Determination of the biaxial strain in the (0001) plane at which Y3TiO6 (P-62m) attains a prescribed volume per atom

The aim is to find the biaxial strain in the (0001) plane that brings the volume per atom of Y3TiO6 (P-62m) to 16.98 Å³, within 0.03 Å³. This is done by a sequence of calculations with PBEsol in VASP 6.6.1. The settings open to calculation are restricted to -1, 0, +1 and +2 %.

At +2 %, the first run yields 17.18 Å³.

Because the current result is too high and stretching a crystal usually gives it more volume, the search proceeds to +1 %. The value found there is 16.99 Å³. With this result the target of 16.98 Å³ is reached within the tolerance, and the search is ended.